### Tuning the lattice parameter c of WPF (P-6m2) by pressure

At which pressure does the lattice parameter c of WPF (P-6m2) come to 12.7212 Å, within 0.0200 Å? We answer this with PBE+D3(BJ) calculations in VASP. Calculations are available only at 0, 1, 2 and 3 GPa.

Starting at 0 GPa, we obtain 12.8726 Å.

It is known that pressure usually shortens the lattice parameters. As the result was too high, the search moved to 1 GPa and obtained 12.7159 Å.

The target of 12.7212 Å is thus met within the tolerance, and the search stops here.